**Searching crystals of three elements for a wanted maximum zone-centre phonon frequency without LO shift**

Which of 10 crystals of three elements has a maximum zone-centre phonon frequency without LO shift of 300.95 cm⁻¹, within 10.00 cm⁻¹? To answer this, we run r2SCAN+D3(BJ)-ATM calculations in the unnamed code, one candidate at a time. Earlier calculations supply the bulk modulus for all candidates, and I list them here.

```
candidate        bulk modulus (GPa)
MoTeSe (R3m)                  42.78
TaNbN2 (P-6m2)               352.27
Al2PN (R3m)                  124.52
ScInN2 (P3m1)                144.52
Al2SbAs (P3m1)                65.46
ZnCdSe2 (P-4m2)               59.87
In4SbP3 (P-43m)               62.36
ScInO3 (R3c)                 185.08
In3AsP2 (Imm2)                66.73
WMo3S8 (Cm)                   55.41
```

Among crystals of three elements, a higher bulk modulus mostly goes with a higher maximum zone-centre phonon frequency without LO shift, according to earlier results. This guides which candidate I pick next.

For the first candidate, ZnCdSe2, we obtain 201.65 cm⁻¹.

With the result below the target, we turn to a higher bulk modulus. The candidate Al2PN has a bulk modulus of 124.52 GPa and gives 664.33 cm⁻¹.

A linear estimate from the last two results points to a bulk modulus of about 73.75 GPa. In3AsP2 comes closest among those left, with 66.73 GPa, and gives 331.51 cm⁻¹.

We fit a straight line to the last two results and obtain a bulk modulus of about 61.42 GPa for the target. The closest remaining candidate, In4SbP3 with 62.36 GPa, gives 305.41 cm⁻¹.

The result falls within the tolerance, so this is the crystal the search is after.